How the pressure sets the lattice parameter c of HfTiSe4 (P-4m2)

We want to find the pressure at which the lattice parameter c of HfTiSe4 (P-4m2) reaches 6.444 Å, within 0.009 Å. To answer this, we run PBE calculations in CP2K 2026.2. For this question, results are available only for 0, 2, 4 and 6 GPa.

The first run, at 0 GPa, gives 6.625 Å. We know that pressure usually shortens the lattice parameters. With the current value too high, this points to 2 GPa as the next setting, and the run there gives 6.557 Å. If we draw a straight line through the last two results, it meets the target near 5.3 GPa. We therefore run at 6 GPa, the closest available setting, and obtain 6.448 Å. The result is within the tolerance of the target value, so no further runs are needed. In total the search took three runs.